The aim of this search is to find the strain along [001] under uniaxial stress at which the band gap of SiGe2Sn3N8 (C2/m) reaches 0.95 eV, within 0.01 eV. Each run is a PBEsol calculation in GPAW. No run can be made at settings other than -1, 0, +1 and +2 %.

The search starts at -1 %, where the result is 1.12 eV.

With the first run at the edge of the available settings already too high, the search can only continue in one direction. It proceeds to +1 %, where the result is 1.02 eV.

A linear estimate from the last two results places the target near +2.4 %. The next run is therefore at +2 %, the closest setting available, and it gives 0.95 eV.

This value matches 0.95 eV within the tolerance, which ends the search.

All of the runs from the steps above are collected here in the order they were carried out.

```
strain (%)  band gap (eV)
-1                   1.12
1                    1.02
2                    0.95
```